Finding the biaxial strain in the (0001) plane that gives BaSrO2 (R-3m) the wanted electronic permittivity

Here's the question: at which biaxial strain in the (0001) plane does the electronic permittivity of BaSrO2 (R-3m) reach 4.06, to within 0.01? We answer it with PBE calculations in the unnamed plane-wave code. Before guessing, remember that the setting can only be -4.5, -3, -1.5 and 0 %, because those are the runs we are able to do.

Starting with 0 %, the result is 4.03. Look at where we started: an end of the range, and the value was already too low. Only one direction is left, so we go to −1.5 %, which gives 4.04. A linear estimate from the last two runs points to about −4.5 %. Taking the nearest available setting, −4.5 %, we get 4.11. A straight line through the last two runs hits the target at about −2.4 %. The nearest available setting is −3 %, and there we get 4.07. Here the result is inside the tolerance, and the search is done after four runs.